Which pressure gives CdSnO2 (P4mm) a lattice parameter c of 4.04 Å, within 0.02 Å, is determined here by calculations with PBE+D3(BJ) in Quantum ESPRESSO. Runs could be performed at 0, 1.5, 3, 4.5 and 6 GPa and at no other settings.

The search begins at 0 GPa, which gives 4.31 Å.

The value so far was too high. Since pressure usually shortens the lattice parameters, the next run moved to 1.5 GPa, which gave 4.16 Å.

On a straight line through the two latest results, the target falls at about 2.7 GPa, and the run at 3 GPa, the nearest available setting, gives 4.04 Å.

Since this is within the tolerance of the target value, the search was complete after three runs.